Which of 12 films with (110) faces that contain nitrogen has an ionisation energy of 5.629 eV, within 0.060 eV? Candidates were calculated one after another with PBEsol in GPAW 26.7.0. As a starting point, the following table gives the band gap of each candidate from earlier calculations.

```
candidate	crystal structure	film	band gap (eV)
InAlN2(110)	I-42d	10.0 Å	1.03
Si4PN3O2(110)	–	9 Å, P at the surface	1.92
TaNO(110)	C2/m	3.7 Å	2.29
LaVN2F2(110)	Imma	8.0 Å	1.51
CdCN2(110)	I-42d	10.3 Å	2.20
AlN(110)	rock salt	15.7 Å	1.23
Mg2Si3GeN6(110)	–	10 Å, Ge at the surface	2.10
Ca2ZnN2(110)	I4/mmm	10.0 Å	0.96
NaNO2(110)	Imm2	11.9 Å	2.42
H4BrN(110)	P-43m	11.2 Å	3.83
MgSiN2(110)	I-42d	4.9 Å	2.03
BC2N(110)	P222_1	12.8 Å	0.29
```

Guided by earlier results for films with (110) faces that contain nitrogen, candidates were chosen on the basis that a larger band gap mostly goes with a higher ionisation energy among them.

With BC2N(110) as the first candidate, the ionisation energy is 5.548 eV. The result falls short of the target. Moving to a larger band gap, we calculated Ca2ZnN2(110) (0.96 eV) and obtained 3.600 eV. For Ca2ZnN2(110), the value departs from the target despite the rule of thumb, showing that the band gap is not all that matters. We proceeded with the search. With the value below the target, we turned to H4BrN(110), whose band gap is larger at 3.83 eV, giving 5.641 eV. Accordingly, this is the crystal being sought, found after three runs.